## Biaxial strain in the (001) plane required for a target volume per atom in MnAg2SnS4 (I-42m)

A target volume per atom of 23.99 Å³, with a tolerance of 0.02 Å³, is set for MnAg2SnS4 (I-42m). The required biaxial strain in the (001) plane is located by calculations with MACE-MPA-0 in MACE 0.3.16. Runs are restricted to -2, -1, 0, +1 and +2 %.

The initial calculation is performed at -2 % and yields 23.64 Å³. The value obtained so far is too low. Since stretching a crystal usually gives it more volume, -1 % was run next, and 23.78 Å³ was obtained. The direction of the last step was correct, though not sufficient. At +1 %, further along, 23.99 Å³ is obtained. With this, 23.99 Å³ is reached within the tolerance, and no further setting is tried.